The task is to pick, from 12 crystals that contain nickel, a crystal whose Young's modulus is 113.13 GPa, give or take 7.00 GPa. Each candidate is calculated in turn with MACE-MPA-0, using MACE. The table below lists the volume per atom of each candidate, known from earlier calculations.

<table>
<tr><th>candidate</th><th>structure</th><th>volume per atom (Å³)</th></tr>
<tr><td>Y3ScNi4Sb4</td><td>P-43m</td><td>20.98</td></tr>
<tr><td>NiAu2PtSi4</td><td>Pm</td><td>16.56</td></tr>
<tr><td>FeCoNi2</td><td>P4/mmm</td><td>11.22</td></tr>
<tr><td>Al8CoNiIr2</td><td>C222</td><td>15.17</td></tr>
<tr><td>Ni2SiGe</td><td>Pmm2</td><td>12.37</td></tr>
<tr><td>MnFe3Ni8</td><td>C2/m</td><td>11.32</td></tr>
<tr><td>NiIrGe2</td><td>Pmc2_1</td><td>14.78</td></tr>
<tr><td>NiPd2PtSi4</td><td>Pm</td><td>14.24</td></tr>
<tr><td>Co6NiRu</td><td>Pmm2</td><td>11.32</td></tr>
<tr><td>NiPtRu6</td><td>P-6m2</td><td>13.68</td></tr>
<tr><td>Ti3Ni3SiGe2</td><td>P-6</td><td>13.77</td></tr>
<tr><td>Al7Ni</td><td>C2/m</td><td>15.30</td></tr>
</table>

Earlier results for crystals that contain nickel show that those with a larger volume per atom mostly have a lower Young's modulus. We can use this to guide our choice among the candidates.

1. Our first choice is Al7Ni, and the calculation gives 74.05 GPa.
2. Too low, so next comes NiPd2PtSi4 with a smaller volume per atom of 14.24 Å³, giving 172.13 GPa.
3. The last two results define a straight line, and that line meets the target at a volume per atom of about 14.88 Å³. Of the remaining candidates, NiIrGe2, with 14.78 Å³, is the best match. It gives 163.75 GPa.
4. The result is above the target. Moving to a larger volume per atom leads to Al8CoNiIr2, whose volume per atom is 15.17 Å³. The calculation gives 128.38 GPa.

The search has now run its course without finding the crystal it was looking for. Based on the results and the rule we followed, the volume per atom of that crystal should lie between 15.17 Å³ and 15.30 Å³. The remaining candidates all lie outside this range. For reference, the closest result was that of Al8CoNiIr2, at 128.38 GPa.